### The biaxial strain in the (0001) plane at which Zn6Cd2SeS7 (P3m1) reaches a chosen mean nearest-neighbour distance

At which biaxial strain in the (0001) plane does Zn6Cd2SeS7 (P3m1) have a mean nearest-neighbour distance of 2.3457 Å, within 0.0007 Å? To find out, we run PET-OMAD-S calculations in UPET 0.3.1 at several settings. Here the available settings are -1.6, -0.8, 0, +0.8 and +1.6 %, and results exist for no others.

The search opens with a run at 0 %, which gives 2.3526 Å.

The result up to now is too high. It is known that stretching a crystal usually moves its atoms apart, so the setting should be changed in that sense, and we therefore try −0.8 %, obtaining 2.3491 Å.

Drawing a straight line through the last two results, we expect the target near −1.58 %. We therefore run at −1.6 %, the closest available setting, and obtain 2.3453 Å.

This meets the target of 2.3457 Å within the tolerance, which ends the search.